Goal: a minimum direct gap of 6.1 eV, within 0.1 eV, among 12 crystals that contain phosphorus. One candidate per run, calculated with HSE06 in VASP. The structures were relaxed beforehand with PBE.

Known mean atomic mass for all candidates:

| candidate | structure | mean atomic mass (u) |
|---|---|---|
| Zn2P2O7 | C2/m | 28 |
| Al3SbAsP | Imm2 | 51 |
| NaGaP2S7 | C2 | 34 |
| AlInP2 | P3m1 | 51 |
| AlGaSbP | P3m1 | 62 |
| Al5AsP4 | R3m | 33 |
| In6SbAs4P | R3 | 95 |
| Al4AsP3 | Cm | 34 |
| Al4As3P | P-43m | 45 |
| Ga3AsP2 | P3m1 | 58 |
| Cs2BiPO4 | C2 | 71 |
| In8As3P5 | Pm | 81 |

Within crystals that contain phosphorus, candidates with a higher mean atomic mass have mostly shown a smaller minimum direct gap in earlier results, which directs the selection.

1. Al4As3P comes first and gives 2.1 eV.
2. Since the value is too low, the next candidate is Zn2P2O7, whose mean atomic mass is lower (28 u). Result: 6.1 eV.

This crystal is the match, found after two runs.